Using PBEsol in VASP, I searched for the biaxial strain in the (110) plane at which CrCo2Si (Heusler) has a volume per atom of 10.59 Å³, within 0.03 Å³. Calculations are possible at -4.5, -3, -1.5 and 0 % only, and at no other setting.

At 0 %, the first run gives 10.78 Å³.

The current value is too high. From physics, stretching a crystal usually gives it more volume. The next setting is therefore -3 %, and there the value is 10.37 Å³.

A straight line through the last two runs reaches the target at about -1.4 %. The nearest setting available is -1.5 %, which gives 10.58 Å³.

This is within the tolerance, so I ended the search here.

The following table repeats each run described above, in the sequence in which it was made.

\begin{tabular}{lr}
\hline
strain (\%) & volume per atom (Å³) \\
\hline
0 & 10.78 \\
-3 & 10.37 \\
-1.5 & 10.58 \\
\hline
\end{tabular}